The aim is the pressure giving Al2AsP (Cm) a mean nearest-neighbour distance of 2.365 Å, within 0.003 Å, found by PBEsol calculations in GPAW. The runs are restricted to 0, 1.5, 3 and 6 GPa.

The search starts at 0 GPa, with 2.394 Å. The value so far is too high. Since pressure usually brings the atoms closer together, the next run uses 3 GPa, which gives 2.367 Å. This meets the target within the tolerance and concludes the search.